To find the strain along [11-20] under uniaxial stress that brings the Fermi velocity of Rh (hcp) to 3.88 ×10⁵ m/s (within 0.01 ×10⁵ m/s), I ran a series of PBEsol calculations with CP2K. Only the following settings are available for the runs: 0, +0.8, +1.6 and +2.4 %.

Starting at +0.8 %, the run gives 3.93 ×10⁵ m/s. Too high, but a single run doesn't show the trend. A second run at +1.6 % gives 3.88 ×10⁵ m/s. The result is within the tolerance around the target, which ends the search after two runs.